### On the share of As replaced by P required for a given volume per atom of AlAsO4 (I-4)

For AlAsO4 (I-4), the share of As replaced by P is sought at which the volume per atom equals 17.20 Å³ within a tolerance of 0.06 Å³. The calculations are done with MACE-MPA-0 in MACE. Runs are possible at 0, 25, 50, 75 and 100 %, and at no intermediate or other setting.

The initial calculation at 100 % yields 16.38 Å³.
The first run, at the extreme setting, gave a value that was too low, which leaves only one direction open. The run at 50 % comes next and yields 16.90 Å³.
Taking the last two runs and assuming a straight line, the target is expected near 21 %. The nearest possible setting is 25 %, and it gives 17.22 Å³.
The result agrees with the target of 17.20 Å³ within the tolerance, so the search is complete after three runs.